### Ga2PN (P4/mmm): which biaxial strain in the (001) plane gave the volume per atom we were after

What we set out to find was the biaxial strain in the (001) plane that brought the volume per atom of Ga2PN (P4/mmm) to 13.485 Å³ within 0.050 Å³, using PBEsol calculations in the unnamed code. Only the settings -2.4, -1.2, 0, +1.2 and +2.4 % are admissible for the calculations.

The first run, at −2.4 %, gave 12.789 Å³. At this point the value was too low. We knew that stretching a crystal usually gives it more volume, so we moved to 0 %, which gave 13.241 Å³. The linear estimate from the last two runs put the target at about +1.3 %, so we went to +1.2 %, the nearest available setting. That gave 13.473 Å³. This was close enough to 13.485 Å³, so no further runs were needed.